For Si3SnC2 (P3m1), we look for the pressure that brings the lattice parameter a to 3.056 Å, allowing a deviation of 0.003 Å, and we do so by running rev-vdW-DF2 calculations in VASP. The only settings at which we can run the calculation are 0, 2, 4 and 8 GPa.

At 0 GPa, the first calculation gives a value of 3.082 Å.

So far the result is too high. Physics tells us that pressure usually shortens the lattice parameters, and following that hint we move to 4 GPa, where the value comes out at 3.056 Å.

This meets the target of 3.056 Å within the tolerance, which brings the search to an end.